Selection by longitudinal speed of sound within a set of crystals of two elements

We sought to identify which of 13 crystals of two elements has a longitudinal speed of sound of 5.18 km/s, to within 0.10 km/s, by calculating the longitudinal speed of sound of one candidate at a time with r2SCAN in VASP. The volume per atom of each candidate, as obtained in earlier calculations, appears in the table below.

| candidate | structure | volume per atom (Å³) |
|---|---|---|
| TaPt | Pmma | 16.24 |
| CoSe | rock salt | 14.81 |
| HfC | rock salt | 12.43 |
| WMo | Cmmm | 15.84 |
| Ag3Pt | Cu3Au type | 16.67 |
| AlAg | R-3m | 16.38 |
| NiO | rock salt | 9.19 |
| Ge5C3 | P-43m | 14.41 |
| PaN | rock salt | 15.12 |
| GaAs | wurtzite | 22.75 |
| CrB3 | R-3m | 7.90 |
| Al3Cu | Cu3Au type | 14.66 |
| OsSe2 | Pnnm | 18.59 |

Among crystals of two elements, earlier results show that a larger volume per atom generally goes with a lower longitudinal speed of sound. This trend guided the choice of candidates.

The first candidate, AlAg, gave a longitudinal speed of sound of 4.54 km/s.

Since the value was too low, PaN was calculated next, its volume per atom of 15.12 Å³ being smaller. The result was 5.23 km/s.

This crystal thus satisfies the target of 5.18 km/s and concludes the search.